### Crystals of space group P4/mmm that contain bromine: picking a crystal by its band gap

The search covers 8 crystals of space group P4/mmm that contain bromine. The goal is a band gap of 3.605 eV within 0.100 eV, calculated for each candidate in turn with PBE in ABINIT. The following table shows, for each candidate, the formation energy that earlier calculations report.

\begin{tabular}{lr}
\hline
candidate & formation energy (eV/atom) \\
\hline
In2BrCl & -0.7573 \\
Ag6BrClO2 & -0.1117 \\
Cs2IBr & -1.7429 \\
Li6BrClO2 & -1.7760 \\
Cs2SnPbBr6 & -1.3608 \\
K2IBr & -1.6393 \\
Tl2BrCl & -0.9550 \\
Cs2BrCl & -1.8983 \\
\hline
\end{tabular}

For crystals of space group P4/mmm that contain bromine, previous calculations show that formation energy and band gap mostly move in opposite directions. A higher formation energy thus points to a smaller band gap, and we choose accordingly.

The first candidate is Li6BrClO2, and its band gap comes out as 4.613 eV. Since the value exceeds the target, Cs2SnPbBr6 comes next, with a higher formation energy of −1.3608 eV/atom. It gives 1.101 eV. A straight line through the two latest results reaches the target at a formation energy of about −1.6568 eV/atom. The best match left is K2IBr (−1.6393 eV/atom), and it yields 3.119 eV. Joining the last two results by a straight line, you expect the target at a formation energy of about −1.7064 eV/atom. You pick Cs2IBr, at −1.7429 eV/atom, and get 3.664 eV. That matches the target of 3.605 eV, and the search ends after four runs.